For SiC (P6_3mc), we look for the biaxial strain in the (0001) plane at which the volume per atom equals 10.076 Å³ within a tolerance of 0.040 Å³. The answer is found by running PBEsol calculations in VASP 6.6.1 at several settings. Because runs are possible only at -4.5, -3, -1.5 and 0 %, any setting outside this list lies beyond what the data set can address.

A first calculation at 0 % returns 10.351 Å³.

The result up to here was too high. Given that stretching a crystal usually gives it more volume, the appropriate next setting was −3 %, and it gave 9.805 Å³.

A linear estimate from the last two runs places the target near −1.5 %, so the next run is made at the nearest available setting, −1.5 %. It yields 10.075 Å³.

This meets the target of 10.076 Å³ within the tolerance, and the search stopped after three runs in total.